**The strain along [0001] under uniaxial stress that gives AlCu (R-3m) a chosen Fermi velocity**

This entry records a search for the strain along [0001] under uniaxial stress at which AlCu (R-3m) attains a Fermi velocity of 9.589 ×10⁵ m/s to within 0.020 ×10⁵ m/s, using rSCAN in GPAW 26.7.0. The crystal structures used here had been relaxed beforehand with PBEsol. Calculations for this entry are available only at -1.2, 0, +1.2 and +2.4 %.

A first calculation at 0 % returns 9.806 ×10⁵ m/s. The result is above what is sought. To learn which way the setting should change, a second calculation is done at +1.2 %, which gives 9.696 ×10⁵ m/s.

A linear estimate from the last two results puts the target near +2.4 %, so the next run is at +2.4 %, the closest setting available, and gives 9.578 ×10⁵ m/s. With this the result falls inside the tolerance, so no further runs are needed.